At which biaxial strain in its plane does the band gap of PbSe (single layer) come to 0.98 eV, within 0.01 eV? Calculations with LDA in CP2K answer the question. The data set contains runs at -2, -1, 0, +1 and +2 % only.

We start at +1 % and obtain 1.10 eV. Since the value is too high and one run gives no direction, the next run goes to −1 %. It returns 0.98 eV. This lies within the tolerance, so the search stops.